The task is to find a strain along [110] under uniaxial stress for MgO (rock salt). At that strain along [110] under uniaxial stress, the density should be 3.45 g/cm³, within 0.01 g/cm³. Calculations with vdW-DF-C09 in SIESTA answer this. The settings at which a calculation may be performed are restricted to 0, +1.2, +2.4 and +3.6 %.

Start at +1.2 %. The result is 3.48 g/cm³.

So far the result was too high. It is known that stretching a crystal usually lowers its density. That pointed to +3.6 % as the next setting. The run gave 3.42 g/cm³.

A linear estimate puts the target near +2.4 %. The nearest setting available is +2.4 %. There the result is 3.45 g/cm³.

The value is close enough to the target. No further runs are needed.